### Finding a target minimum direct gap among crystals of space group P-6m2 that contain fluorine

Which of 8 crystals of space group P-6m2 that contain fluorine has a minimum direct gap of 4.190 eV, within 0.100 eV? We calculate the minimum direct gap for one candidate at a time, with PBE in Quantum ESPRESSO. Each candidate's mean atomic mass is known in advance. It is listed below.

| candidate | mean atomic mass (u) |
|---|---|
| KCdCO3F | 32.9 |
| KPbCO3F | 46.5 |
| HfAlN2F | 50.5 |
| HfInN2F | 68.1 |
| Tl3BrF2 | 121.8 |
| HfGaN2F | 59.0 |
| KSrCO3F | 29.4 |
| KCaCO3F | 22.6 |

We choose the next candidate with a rule from earlier results. For crystals of space group P-6m2 that contain fluorine, the minimum direct gap is mostly smaller when the mean atomic mass is higher.

1. First we calculate Tl3BrF2. Its minimum direct gap is 2.073 eV.
2. The value is below the target. Next comes HfGaN2F, whose mean atomic mass is lower at 59.0 u. The result is 1.554 eV.
3. The result for HfGaN2F moved away from the target, against the rule of thumb. So the mean atomic mass is not all that counts. We continue the search. To bring the value up, I chose KSrCO3F, whose mean atomic mass is lower at 29.4 u. Its result was 4.135 eV.

It is within the tolerance, so the search ends with this crystal.